Calculations with HSE06, performed in Quantum ESPRESSO, are used to find the thickness of a film with (110) faces that brings the work function of SrCa (P4/mmm) to 2.73 eV within 0.01 eV. The structures used here were obtained from a previous relaxation with PBE. Runs can be carried out at 8.6, 11.5, 14.4 and 17.3 Å and at no other settings.

At 14.4 Å, a value of 2.59 eV is obtained.

With the value too low and the direction of change not yet known, a second setting, 8.6 Å, is tried. This gives 2.73 eV.

The result therefore agrees with the target of 2.73 eV within the tolerance, so no further runs were made. In total, two runs were required.